# Screening crystals of space group P2/m for a wanted bulk modulus

We are looking among 8 crystals of space group P2/m for one with a bulk modulus of 37.69 GPa, to within 1.00 GPa. Each candidate is calculated separately with PBE+D3(BJ) in VASP.

The table below lists the volume per atom of each candidate, taken from earlier calculations.

```
candidate	volume per atom (Å³)
Hf3PtS8	20.8
CaMgCl4	24.8
ScAgBr4	28.2
HfNbS4	19.7
PtSnSe2S2	21.6
Sb4Te3Se3	28.9
ScAgCl4	24.7
ScAgI4	34.0
```

A useful guide for crystals of space group P2/m: in earlier results, a larger volume per atom mostly came with a lower bulk modulus. We choose candidates with this in mind. First up is ScAgBr4, with a result of 16.72 GPa. To bring the value up we choose a smaller volume per atom: Hf3PtS8 has 20.8 Å³ and gives 38.34 GPa. This is within the tolerance, so the search ends with this crystal after two runs.